The task is to find which of 8 sheets that contain sulfur has an energy above the bulk of 0.514 J/m², within 0.008 J/m². The energy above the bulk is calculated with PBE+D3 in SIESTA 5.4.2, one candidate at a time. For each candidate, the layer spacing is already known from previous calculations, and the table below gathers them.

| candidate | form | layer spacing (Å) |
|---|---|---|
| SiS2 | 2 layers | 6.1172 |
| GaS | 2 layers | 7.7812 |
| Ga2In2Se3S | 2 layers | 8.2078 |
| LaBiS2O | 2 layers | 14.0242 |
| Sn4Se3S5 | 2 layers | 5.9674 |
| Sb2S3 | 3 layers | 9.1078 |
| Sb4SeS5 | 2 layers | 9.3157 |
| Sb2TeSeS | 2 layers | 9.5849 |

Within sheets that contain sulfur, earlier results show a larger layer spacing mostly paired with a higher energy above the bulk, and this is what guides the choice here.

The first candidate is Sn4Se3S5, whose energy above the bulk comes out as 0.385 J/m². Too low. Following the rule of thumb, we choose GaS, whose layer spacing of 7.7812 Å is larger, and find 0.344 J/m². Contrary to the rule of thumb, GaS lies further from the target. Evidently the layer spacing is not the whole story, and we continue. To bring the value up, we move to a larger layer spacing and take Sb2TeSeS, at 9.5849 Å. The calculation gives 0.518 J/m². Since the result is within the tolerance, the search has found its crystal.